**Tuning the density of Ti2CuAg (P4mm) by varying the biaxial strain in the (001) plane**

Here it is shown how the biaxial strain in the (001) plane can be found at which the density of Ti2CuAg (P4mm) equals 6.931 g/cm³ to within 0.005 g/cm³. Each run is a calculation with PBE in the unnamed plane-wave code. It should be kept in mind that runs are possible at -0.75, 0, +0.75 and +1.5 % and at no other settings.

The first run is made at 0 %, and a value of 7.005 g/cm³ is obtained. So far the result is too high. It is known that stretching a crystal usually lowers its density. Accordingly, +1.5 % is tried next, and 6.929 g/cm³ is obtained. This is within the tolerance, so the search is complete.